### Pressure needed to reach a target maximum zone-centre phonon frequency without LO shift in CuBiSeO (P4/nmm)

The task is to find the pressure at which CuBiSeO (P4/nmm) has a maximum zone-centre phonon frequency without LO shift of 441 cm⁻¹, to within 2 cm⁻¹. The calculations use LDA in CP2K. The runs were limited to 0, 2.5, 5, 7.5 and 10 GPa, and any answer has to be chosen from among these settings.

A first calculation at 10 GPa yields 469 cm⁻¹. The search began at one boundary of the settings, where the value proved too high. Moving to the only side left, it tries 5 GPa and finds 452 cm⁻¹. From the last two runs, a linear estimate places the target at roughly 1.8 GPa. The next run is at 2.5 GPa, the closest available setting, and yields 442 cm⁻¹. That result is close enough to the target of 441 cm⁻¹, and no further runs are needed.